Here we have 11 crystals of four elements. We want one whose minimum direct gap is 2.64 eV, give or take 0.10 eV. The runs use PBEsol in VASP 6.6.1, one candidate at a time. The table shows the volume per atom for each candidate. These values come from earlier calculations.

| candidate | structure | volume per atom (Å³) |
|---|---|---|
| Sc3Ga2InN6 | Cm | 10.93 |
| MgCdHgTe3 | P3m1 | 34.06 |
| MgZnSnO3 | P3m1 | 14.15 |
| LiScZr2O6 | I-42m | 12.34 |
| TaNbH2O6 | R-3 | 8.88 |
| AlCd2AgSe4 | I-42m | 26.13 |
| SrBiIO2 | Cmcm | 22.54 |
| Na3TaNb2O9 | Amm2 | 12.34 |
| MgSc2HfO6 | R3 | 11.46 |
| ZnSiH2O4 | Pm | 7.34 |
| Sr6BiAsN2 | Fm-3m | 26.82 |

Earlier results for crystals of four elements show a pattern. Those with a larger volume per atom mostly have a smaller minimum direct gap. We use this to choose the next candidate.

First we calculate Na3TaNb2O9. Its minimum direct gap is 2.52 eV.

Too low. We need a smaller volume per atom, so we take Sc3Ga2InN6 (10.93 Å³). It gives 1.39 eV.

The rule of thumb did not work for Sc3Ga2InN6. Its result lies further from the target. The volume per atom is only part of the story. We go on. To bring the value up, the next candidate has a smaller volume per atom: ZnSiH2O4 (7.34 Å³). The result is 3.52 eV.

Linear estimate puts the volume per atom at about 8.82 Å³, so TaNbH2O6 (8.88 Å³) is next. It gives 2.63 eV.

With this crystal the search is complete.